# Determination of the biaxial strain in the (001) plane at which SiGeSn2 (Pmm2) attains a prescribed mean nearest-neighbour distance

At which biaxial strain in the (001) plane does the mean nearest-neighbour distance of SiGeSn2 (Pmm2) come to 2.526 Å, within 0.001 Å? Calculations with LDA, carried out in GPAW, are used to answer this. Calculations can be carried out only at the following settings: -0.5, 0, +0.5 and +1 %.

A first run is made at 0 %. It gives 2.528 Å.

With the value too high, the choice of the next setting follows from physics: stretching a crystal usually moves its atoms apart. The run at -0.5 % gives 2.522 Å. No available setting meets the target of 2.526 Å. The neighbouring settings -0.5 % and 0 % bracket it, yet both results fall outside the tolerance. The nearest is 0 %, at 2.528 Å, and linear interpolation between the two places the target at about -0.17 %.